# Controlling the strain normal to the plane of CdHgTeS (R3m) with the biaxial strain in the (10-10) plane

Runs with PBEsol in GPAW 26.7.0 were used to locate the biaxial strain in the (10-10) plane at which the strain normal to the plane of CdHgTeS (R3m) equals 1.6 % to within 0.2 %. The set of possible settings is fixed: -1.5, -0.75, +0.75 and +1.5 %.

A first calculation at -0.75 % returns 0.9 %.

So far the value is too low. The next setting follows from the fact that a crystal that is stretched in a plane usually gets thinner across it, which points to -1.5 %. Its result is 1.7 %.

The value is acceptably close to 1.6 %, so no further runs are needed.

The runs, interpolated, place exactly 1.6 % at around -1.406 %.